To find which of 10 films that contain bromine came to an electron affinity of 3.821 eV, within 0.100 eV, candidates were calculated singly in Quantum ESPRESSO 7.5 with PBEsol.

The following table lists the band gap of every candidate, as obtained in earlier calculations.

| candidate | crystal structure | film | band gap (eV) |
|---|---|---|---|
| LiBr(11-20) | – | 8 Å, Br at the surface | 5.04 |
| Cs2RbBr3(001) | – | 10 Å, Cs at the surface | 4.26 |
| RbAg2Br3(001) | – | 10 Å, Ag at the surface | 1.33 |
| Ag2IBr(11-20) | R3m | 6.7 Å | 1.90 |
| Li5BrCl4(010) | Immm | 5.1 Å | 4.89 |
| LiSbBr2F2(100) | Pmn2_1 | 5.9 Å | 2.25 |
| Cd2AsBr(11-20) | P3m1 | 8.3 Å | 0.36 |
| CsBrF6(11-20) | R-3 | 8.0 Å | 3.92 |
| Na4TlBrCl4(11-20) | R-3m | 8.1 Å | 3.51 |
| Si2Ge2Br(010) | – | 13 Å, H-capped, Br at the surface | 0.22 |

In earlier results for films that contain bromine, those with a larger band gap tended to have a smaller electron affinity. Candidates were chosen with this in mind.

First, Cd2AsBr(11-20) was taken, giving an electron affinity of 4.546 eV.

Since the value exceeded the target, the next candidate was RbAg2Br3(001), with a larger band gap of 1.33 eV. Its result was 5.486 eV.

The result for RbAg2Br3(001) moved away from the target, against the rule of thumb, so the band gap was not all that counted. A candidate with a larger band gap was needed because the result was too high. Na4TlBrCl4(11-20), with 3.51 eV, gave 2.313 eV.

A linear estimate from the last two results placed the target near a band gap of 2.47 eV. The closest candidate left was LiSbBr2F2(100), with 2.25 eV, which gave 3.794 eV.

This was the crystal sought, and the search ended after four runs.